Using r2SCAN+D3(BJ) in VASP 6.6.1, the share of As replaced by Sb is varied until the density of AlAs (zinc blende) lies within 0.02 g/cm³ of 4.23 g/cm³. Runs are possible at 0, 25, 50, 75 and 100 % only, so the answer has to be one of these settings.

Starting at 50 %, the calculation gives 4.05 g/cm³.

A second run at 25 % is needed, because the value is too low and one point alone does not show the direction. It gives 3.91 g/cm³.

According to a straight line through the two latest runs, the target should be met near 82 %. The nearest setting, 75 %, gives 4.16 g/cm³.

Drawing a straight line through the last two results puts the target at about 89 %. Of the available settings, 100 % is nearest, and it gives 4.24 g/cm³.

Here the target of 4.23 g/cm³ is met within the tolerance, after four runs in total.